The task is to find the pressure at which the band gap of ScAlBi2O6 (P4/mmm) reaches 0.83 eV, within 0.01 eV. Each run is a PBEsol calculation in GPAW 26.7.0. A prior relaxation with PBE provided the crystal structures for these calculations. Runs are available only at the following settings: 0, 2, 4 and 6 GPa.

The search starts at 0 GPa, where the result is 0.75 eV. Only settings on one side of the first run remain, since that run sat at the end of the range and fell below the target. Running 2 GPa gives 0.79 eV. The last two runs define a straight line that meets the target at about 4.0 GPa. The nearest possible setting, 4 GPa, yields 0.83 eV. This is within the tolerance of the target, and the search ends after three runs.

The table below lists all runs described above, in the order in which they were made.

```
pressure (GPa)  band gap (eV)
0                        0.75
2                        0.79
4                        0.83
```